A target band gap among crystals of three elements

Target: a band gap of 1.73 eV, within 0.09 eV. Candidates: 11 crystals of three elements. Each is calculated in turn with LDA, using the unnamed plane-wave code.

The table lists the known mean atomic mass of each candidate.

| candidate | mean atomic mass (u) |
|---|---|
| ZnSiAs2 (I-42d) | 61 |
| Na2CrO4 (Cmcm) | 23 |
| BaPtP (P2_13) | 121 |
| TiHgS3 (cubic perovskite) | 69 |
| Bi2Te2Se (R-3m) | 150 |
| Ca2AsI (R-3m) | 70 |
| TlAsS2 (P2_1/c) | 86 |
| PbZrO3 (Pm-3m) | 69 |
| Ge2Sb2Te5 (Cm) | 114 |
| Mg2NbN3 (C2/m) | 31 |
| ScGa7N8 (Cm) | 40 |

Earlier results for crystals of three elements show that those with a higher mean atomic mass mostly have a smaller band gap. This guides the choice.

First candidate: Na2CrO4, with 2.79 eV. Too high, so next a crystal with a higher mean atomic mass: ZnSiAs2, at 61 u. It gives 0.99 eV. The last two results give a linear estimate of about 45 u for the mean atomic mass. Among the rest, ScGa7N8 (40 u) is nearest. It gives 2.37 eV. All three runs are done, and none gives the wanted crystal. By the search rule and the results, its mean atomic mass should be between 40 u and 61 u, but no untried candidate falls there. The closest result was 2.37 eV, for ScGa7N8.